### What pressure gives B2PN (P-6m2) the lattice parameter a we are after

To find the pressure at which B2PN (P-6m2) has a lattice parameter a of 2.9689 Å (within 0.0005 Å), I did a series of GFN1-xTB runs with tblite. The set-up only allows runs at 0, 1, 2 and 3 GPa, so I can't check any intermediate values.

Starting at 0 GPa, I obtained 2.9723 Å. Because pressure usually shortens the lattice parameters, a value that is too high tells you which side of the range to search. I therefore went to 2 GPa and got 2.9655 Å. Fitting a straight line to the last two runs points to about 1.0 GPa. The run at 1 GPa, as close to that as the settings allow, gave 2.9688 Å. That falls within the tolerance, so no further runs were needed.